Matching a target maximum zone-centre phonon frequency without LO shift among crystals of space group P6_422

Among 9 crystals of space group P6_422, we look for a crystal whose maximum zone-centre phonon frequency without LO shift equals 280.41 cm⁻¹ within 6.00 cm⁻¹. Each candidate is calculated in turn with MACE-MPA-0 in MACE 0.3.16.

We collect the mean nearest-neighbour distance of the candidates, taken from earlier calculations, in the following table.

```
candidate  mean nearest-neighbour distance (Å)
MoSn2                                   2.8805
MoPb2                                   2.9881
VGa2                                    2.6003
CdTe                                    2.8963
CrSn2                                   2.9708
WSn2                                    2.9020
BSbO4                                   1.5465
HgTe                                    2.8978
ZnTe                                    2.7141
```

For crystals of space group P6_422, earlier results link a larger mean nearest-neighbour distance to a lower maximum zone-centre phonon frequency without LO shift in most cases, which directs the search. For WSn2, the first candidate, we obtain a maximum zone-centre phonon frequency without LO shift of 154.24 cm⁻¹. To bring the value up, we select ZnTe, whose mean nearest-neighbour distance of 2.7141 Å is smaller, and obtain 178.11 cm⁻¹. This is too low, so we turn to a crystal with a smaller mean nearest-neighbour distance: VGa2, with 2.6003 Å, gives 228.10 cm⁻¹. Being below the target, this points to a crystal with a smaller mean nearest-neighbour distance, and BSbO4, at 1.5465 Å, yields 974.60 cm⁻¹. Search terminated without result. From the results so far and the search rule, the sought crystal should have a mean nearest-neighbour distance between 1.5465 Å and 2.6003 Å. None of the untried candidates falls in this interval. Closest value obtained: 228.10 cm⁻¹, for VGa2.